**Finding a crystal with a given density among crystals that contain selenium**

We want a crystal with a density of 5.67 g/cm³, to within 0.10 g/cm³, from a list of 10 crystals that contain selenium. The calculations, with PBEsol in VASP, go one candidate at a time.

The mean atomic mass of every candidate is already known and is listed in the table below.

| candidate | mean atomic mass (u) |
|---|---|
| Sn4Te3Se (P4/mmm) | 117 |
| ZnPbSe2 (R-3m) | 108 |
| Zn5SeS4 (Imm2) | 53 |
| GeSb2Te3Se (Imm2) | 111 |
| MgCd3TeSe3 (P3m1) | 91 |
| OsSnSe (Pmn2_1) | 129 |
| Ba3Fe2SeO5 (P4/mmm) | 62 |
| ZnCd7Te4Se2S2 (Pm) | 99 |
| Li2Cu2TeSe (P4mm) | 58 |
| MgHg4Se5 (I-4m2) | 122 |

For crystals that contain selenium, earlier results suggest a useful rule: where the mean atomic mass is higher, the density is mostly higher too. This helps decide which candidate to try. We start with OsSnSe. Its density is 11.08 g/cm³. This is too high, so the next candidate should have a lower mean atomic mass: Li2Cu2TeSe, with 58 u. It gives 5.68 g/cm³. This result is within the tolerance, and so this crystal is the answer to the search.